This search determines the pressure that brings the lattice parameter b of Al2GaInSbAs3 (P2_1) to 5.885 Å, within 0.008 Å. Calculations use PBEsol and are performed in GPAW. Runs are available only at the following settings: 0, 1.5, 3, 4.5 and 6 GPa.

At 3 GPa, the calculated value is 5.802 Å. The current result is too low. It is known that pressure usually shortens the lattice parameters. Accordingly, 0 GPa is chosen next. Result: 5.886 Å. The result agrees with the target of 5.885 Å within the tolerance. The search is complete after two runs. The exact target value of 5.885 Å lies at about 0.04 GPa, according to interpolation between runs.